For Al2InSb3 (P3m1), I'm looking for the strain along [1-100] under uniaxial stress that gives a band gap of 1.647 eV ± 0.005 eV, using PBE0 in PySCF. The crystal structures were relaxed with PBE beforehand. For this check, the available settings are 0, +0.5, +1 and +1.5 %, so the answer has to come from one of those.

Starting at 0 % gives 1.752 eV. First run: an extreme setting, and the value is too high. There is nothing further out in that direction, so the search moves the other way. +1 % gives 1.683 eV. A straight line through the last two runs reaches the target at about +1.52 %. The nearest available setting is +1.5 %, which gives 1.646 eV. That meets the target of 1.647 eV within the tolerance. The search is finished.